### A search over the thickness of a film with (100) faces for a wanted surface energy of HfTiN2 (P4/nmm)

At which thickness of a film with (100) faces does the surface energy of HfTiN2 (P4/nmm) reach 2.841 J/m², within 0.009 J/m²? This is answered by calculations with PET-OMAD-S in UPET. We can perform runs at 4.7, 6.3, 7.8 and 9.4 Å, but at no other settings.

At 4.7 Å, the starting point, the calculation gives 2.961 J/m². The value obtained at the extreme setting used first is too high. This leaves only the settings on one side to be examined, beginning with 6.3 Å, for which the calculation gives 2.847 J/m². The result lies close enough to the target of 2.841 J/m², and the search stops after two runs.